The minimum direct gap of Zr2HfTiO8 (Cmm2) is to be brought to 4.329 eV, within 0.010 eV, by adjusting the biaxial strain in the (001) plane. All runs use HSE06 in VASP. The crystal structures had been relaxed beforehand with r2SCAN. Calculations are available only at the following settings: -4.5, -3, -1.5 and 0 %.

The run at 0 % returns 4.264 eV. An extreme setting was used for the first run, and the resulting value fell short of the target. The remaining settings all lie on one side of it. Of these, -1.5 % came next and gave 4.335 eV.

This meets the target within the tolerance. The search concludes after two runs. Interpolation between the calculated points gives about -1.37 % for a value of exactly 4.329 eV.